The question is which of 9 crystals that contain silicon reaches an elastic constant C12 of 60.05 GPa, with a tolerance of 3.00 GPa. PET-OMAD-S calculations in UPET test one candidate at a time. From earlier calculations, the formation energy of every candidate is already known.

\begin{tabular}{lrr}
\hline
candidate & structure & formation energy (eV/atom) \\
\hline
Si5C & I-4m2 & 0.194 \\
Nb3VSiC3 & P3m1 & -0.607 \\
MoSiN2 & R-3m & -0.481 \\
Si4GeC5 & P3m1 & -0.132 \\
Si7Sn & P-43m & 0.069 \\
Si4SnC5 & R3m & 0.045 \\
Ta6Si2B & P-62m & -0.563 \\
Mg2Si & antifluorite & -0.163 \\
La2Y2Si3 & P-6m2 & -0.377 \\
\hline
\end{tabular}

For crystals that contain silicon, earlier results show that the elastic constant C12 is mostly lower when the formation energy is higher, so the next candidate is chosen with that in mind.

Si4SnC5 comes first. Its elastic constant C12 is 103.59 GPa. The result is too high. Next is Si5C, whose formation energy is higher at 0.194 eV/atom, and it gives 53.50 GPa. Too low, so the search moves to a lower formation energy. Si7Sn, at 0.069 eV/atom, gives 60.11 GPa. Its result matches the target of 60.05 GPa within the tolerance, and the search stops after three runs.